Thickness of a film with (110) faces as a control on the minimum direct gap of InAs (zinc blende)

At which thickness of a film with (110) faces would the minimum direct gap of InAs (zinc blende) come to 1.39 eV, within 0.01 eV? We answered this with HSE06 runs in VASP. The geometries used here came from an earlier relaxation with PBE. The available runs covered 6.6, 8.7, 10.9 and 13.1 Å and no other settings.

At 13.1 Å, the first result was 1.08 eV. With the first run at one end of the range and its value too low, the remaining settings all lay on one side. We ran 8.7 Å next and obtained 1.40 eV. It was within the tolerance, so the search stopped there.